## Electron affinity among films with (010) faces

Out of 12 films with (010) faces, we want the one with an electron affinity of 1.98 eV, within 0.07 eV. Calculations use PBE in Quantum ESPRESSO and treat one candidate at a time.

The band gap of every candidate is already known from previous calculations. The values are collected here:

| candidate | crystal structure | film | band gap (eV) |
|---|---|---|---|
| CuTe2Br(010) | P2_1/c | 9.6 Å | 0.226 |
| Mg2ZnSi3N6(010) | Cm | 4.6 Å | 1.143 |
| TiO2(010) | Pnma | 7.5 Å | 3.264 |
| Ge2Sn(010) | Imm2 | 6.4 Å, H-capped | 0.722 |
| Si4SeO7(010) | – | 9 Å, Se at the surface | 0.692 |
| Ga5AsP4(010) | Cm | 7.9 Å | 1.250 |
| Al3AsP2(010) | Imm2 | 17.8 Å | 1.002 |
| Au2S3(010) | Fdd2 | 7.2 Å | 0.401 |
| Al2GaIn2P5(010) | Cm | 8.0 Å | 1.420 |
| ScHO2(010) | Pnma | 4.9 Å | 3.334 |
| ZrTiPb2O6(010) | Amm2 | 4.0 Å | 1.520 |
| SiGe(010) | Pmm2 | 5.9 Å, H-capped | 1.565 |

For films with (010) faces, earlier results suggest a simple rule: a larger band gap usually means a smaller electron affinity. We let this rule steer the search. The first calculation, for Mg2ZnSi3N6(010), gives 3.90 eV. The value exceeds the target, so TiO2(010), with a larger band gap of 3.264 eV, comes next and gives 4.44 eV. For TiO2(010) the rule of thumb fails, since its result lies further from the target. Other factors besides the band gap matter, and the search continues. I need a lower value, so I go to a crystal with a larger band gap. For ScHO2(010), with 3.334 eV, I get 1.96 eV. We have found the crystal we were looking for, after three runs.